The task is to find the strain along [001] under uniaxial stress at which ZrSnS4 (P-4m2) has a volume per atom of 23.738 Å³, to within 0.020 Å³. Calculations with r2SCAN, performed in VASP 6.6.1, provide the answer. Only the settings -3, -2, -1 and 0 % can be used in the calculations.

The first run, at 0 %, gives 23.809 Å³. The value obtained so far is too high. Since stretching a crystal usually gives it more volume, the next run uses -2 %, which gives 23.605 Å³. According to a straight line through the last two points, the target lies at roughly -0.7 %. At -1 %, the nearest available setting, the value is 23.700 Å³. The search ends without a setting that meets the tolerance. Between the neighbouring settings -1 % and 0 % the result passes the target of 23.738 Å³, yet both results lie outside the tolerance. The best available is -1 %, which gives 23.700 Å³, and a straight-line estimate puts the target at about -0.7 %.

All of the runs discussed so far are collected in the following table, in the order of execution.

```
strain (%)  volume per atom (Å³)
0                         23.809
-2                        23.605
-1                        23.700
```